**Finding the pressure that gives Na4TeO5 (P-1) a target lattice parameter c**

Using PET-OMat-S+D3(BJ) in UPET 0.3.1, I searched for the pressure that gives Na4TeO5 (P-1) a lattice parameter c of 8.2852 Å, within 0.0200 Å. Only the settings 0, 4, 8, 12 and 16 GPa can be calculated here.

I start at 0 GPa, which gives 8.5178 Å. The value so far is too high. Since pressure usually shortens the lattice parameters, I moved to 8 GPa, which gave 8.2820 Å. This falls within the tolerance, so I ended the search.